### A screen of crystals with the antifluorite structure for a desired longitudinal speed of sound

Calculations with MACE-MPA-0 in MACE 0.3.16 are used to search 9 crystals with the antifluorite structure for one whose longitudinal speed of sound comes to 3.83 km/s, allowing a deviation of 0.08 km/s, with one candidate calculated at a time. Earlier calculations have already provided the volume per atom for every candidate, and these values are collected below.

```
candidate  volume per atom (Å³)
Al2Co                      14.8
Al2Ni                      15.2
Rh2Sb                      18.2
Al2Cu                      16.2
Mg2Pt                      20.4
Co2P                       11.3
Ir2P                       14.2
Rh2As                      15.5
Mg2Ge                      21.7
```

The choice of candidates is guided by earlier results for crystals with the antifluorite structure, in which the longitudinal speed of sound is mostly lower where the volume per atom is larger.

Starting with Ir2P, the calculation gives a longitudinal speed of sound of 5.23 km/s.

The result lies above the target, so the next candidate should have a larger volume per atom. This is Rh2Sb, whose volume per atom is 18.2 Å³, and it yields 4.61 km/s.

With the value too high, the next choice is Mg2Pt, which has a larger volume per atom of 20.4 Å³ and gives 3.80 km/s.

This crystal is therefore the one that was sought, and the search ends here.